Using the share of F replaced by Br to bring the mean nearest-neighbour distance of KF (rock salt) to a chosen value

The question was at which share of F replaced by Br the mean nearest-neighbour distance of KF (rock salt) would reach 2.977 Å, within 0.030 Å, and we answered it with PET-OMAD-S calculations in UPET. Only the settings 0, 25, 50, 75 and 100 % are admissible for the calculations.

We opened with a run at 25 %. It returned 2.904 Å.

The value so far was too low. One point could not tell us the direction, so a second run at 75 % was needed, and it gave 3.180 Å.

We had the target bracketed by 25 % and 75 %, so we picked 50 % from the range between them and got 3.063 Å.

The target, 2.977 Å, fell between the results for 25 % and 50 %, two settings right next to each other. Neither result was close enough, so the search stopped there. The best we had was 25 %, at 2.904 Å. Interpolating linearly, we estimated that the target lay at about 36 %.